We want to find the biaxial strain in the (110) plane at which LiCl (rock salt) has a static permittivity of 17.1, give or take 0.7. To do so, we run calculations with r2SCAN in the unnamed code. It helps to keep in mind that the calculations cover just 0, +1.5, +3 and +4.5 %, and nothing beyond these settings.

A first calculation at 0 % yields 12.2.

The first run already used a setting at one end of the available range, and its result came out too low. That leaves only settings on one side to try, so the next run uses +1.5 %. It gives 13.9.

A linear estimate from the last two runs puts the target near +4.3 %. The nearest setting we can use is +4.5 %, and it yields 26.1.

With the target caught between +1.5 % and +4.5 %, a run at +3 % comes next. The result is 17.3.

With this, the target of 17.1 is met within the tolerance, and no further runs are needed.

Interpolated between the runs, the point of exactly 17.1 lies near +2.91 %.

Taken together, the runs described above look like this, listed in the order they were performed.

```
strain (%)	static relative permittivity
0	12.2
1.5	13.9
4.5	26.1
3	17.3
```